At which biaxial strain in the (001) plane does the maximum zone-centre phonon frequency without LO shift of HfIr3 (Cu3Au type) come to 170.4 cm⁻¹, within 0.8 cm⁻¹? We answer this with calculations using r2SCAN in the unnamed code. Calculations were possible only at -1.2, 0, +1.2 and +2.4 %.

Starting with 0 %, we get 175.2 cm⁻¹. The value is above the target. With only one run we cannot tell which direction helps, so we try −1.2 % as well, which gives 182.3 cm⁻¹. A linear estimate from the last two runs puts the target near +0.8 %, so we run at +1.2 %, the closest setting available, and get 170.7 cm⁻¹. That is close enough to the target of 170.4 cm⁻¹, and the search stops after three runs.